Suppose we need a Young's modulus of 32.43 GPa, within 4.00 GPa, and have 9 crystals that contain fluorine to choose from. Using PBE+D3(BJ) in VASP, we calculate the Young's modulus of one candidate after another. Here is the formation energy of each candidate, as found in earlier calculations.

| candidate | formation energy (eV/atom) |
|---|---|
| TaPF8 (Cmmm) | -2.526 |
| LiMgF3 (cubic perovskite) | -3.141 |
| ZrHfCl4F4 (P2) | -2.771 |
| MgAgF3 (cubic perovskite) | -2.507 |
| CuAuO4F2 (C2) | -0.476 |
| NaMgF3 (cubic perovskite) | -3.260 |
| MoAsF (R3m) | -0.817 |
| BiAsF10 (P4/m) | -1.847 |
| KMgF3 (cubic perovskite) | -3.370 |

Earlier results for crystals that contain fluorine show that those with a higher formation energy mostly have a lower Young's modulus. We use this to guide the choice.

Starting with NaMgF3, we get a Young's modulus of 113.56 GPa.

The result is above the target, so we move to a higher formation energy. The crystal MoAsF, at -0.817 eV/atom, gives 78.97 GPa.

That is too high, so the next crystal should have a higher formation energy: CuAuO4F2, with -0.476 eV/atom. It gives 35.93 GPa.

This is the crystal we were looking for.